# Finding the strain along [0001] under uniaxial stress that gives YScAlN3 (P3m1) a chosen minimum direct gap

We want the strain along [0001] under uniaxial stress at which YScAlN3 (P3m1) has a minimum direct gap of 1.365 eV, give or take 0.004 eV, and find it with PBEsol in Quantum ESPRESSO. The runs are restricted to -2, -1, 0, +1 and +2 %. No other settings can be used.

A first calculation at 0 % yields 1.408 eV. Too high, then, and with one run there is no telling which direction helps. A run at −1 % follows and yields 1.387 eV. Drawing a straight line through the last two results puts the target at roughly −2.0 %. We therefore run at −2 %, the closest setting available, and get 1.363 eV. This meets the target of 1.365 eV within the tolerance, so no further runs are needed.